## Strain along [110] under uniaxial stress and the density of Sr2HfTiO6 (I4/m)

Calculations with MACE-MPA-0 in MACE 0.3.16 show at which strain along [110] under uniaxial stress the density of Sr2HfTiO6 (I4/m) comes to 6.25 g/cm³, within 0.01 g/cm³. The available settings are -1, 0, +1 and +2 %. No others can be used.

At −1 %, the first run yields 6.35 g/cm³. A value that is too high calls for a change of setting. Since stretching a crystal usually lowers its density, the change went toward 0 %. This gave 6.32 g/cm³. A linear estimate from the last two runs points to about +2.3 %. We run the closest setting, +2 %, and get 6.25 g/cm³. This is close enough to the target of 6.25 g/cm³. The search stops here.

The table below lists all runs in the order they were made.

| strain (%) | density (g/cm³) |
|---|---|
| −1 | 6.35 |
| 0 | 6.32 |
| 2 | 6.25 |